At which share of Ge replaced by C does the volume per atom of Si7Ge4Sn (Cm) reach 22.4 Å³, within 0.4 Å³? Calculations with PET-OMat-S in UPET 0.3.1 answer this. The available settings are limited to 0, 25, 50, 75 and 100 %.

A first calculation at 25 % yields 20.3 Å³.

The value is below the target. With one point the direction is unknown. A second run at 0 % gives 22.6 Å³.

This is within the tolerance of the target. The search ends with two runs in total.

An exact value of 22.4 Å³ would lie at about 2.2 %, by interpolation between the runs.